The question was which of 10 crystals that contain copper had a density of 5.330 g/cm³, within 0.200 g/cm³. It was answered by HSE03 calculations in the unnamed plane-wave code, one candidate after another. The table below gives the known mean atomic mass of each candidate.

| candidate | mean atomic mass (u) |
|---|---|
| In2CuAu2Sb (R3m) | 134.8 |
| InCuSn (R-3m) | 99.0 |
| AlCuO2 (R-3m) | 30.6 |
| AlNi2Cu3O6 (C2/m) | 35.9 |
| InCu2N (R-3m) | 64.0 |
| CaCu2SnSe3S (Cm) | 69.4 |
| CuCSN (R3m) | 30.4 |
| CuAg2C3S3N3 (Cm) | 37.8 |
| Cu2AgC3S3N3 (Cm) | 34.1 |
| CuAgSn (R-3m) | 96.7 |

In earlier results for crystals that contain copper, those with a higher mean atomic mass mostly also had a higher density, and this trend guided the search. The first calculation, for InCu2N, gave a density of 7.632 g/cm³. The value exceeded the target, so the search moved to a lower mean atomic mass, taking CuCSN (30.4 u). It gave 2.812 g/cm³. A straight line through the last two results put the target at a mean atomic mass of about 48.0 u. Of the crystals left, CuAg2C3S3N3 came nearest (37.8 u), and it gave 2.913 g/cm³. The search closed without a result. From the values obtained and the rule that guided the choice of candidates, the mean atomic mass sought lay between 37.8 u and 64.0 u. Of the candidates still untried, none fell between these limits. Among the crystals computed, InCu2N was closest, at 7.632 g/cm³.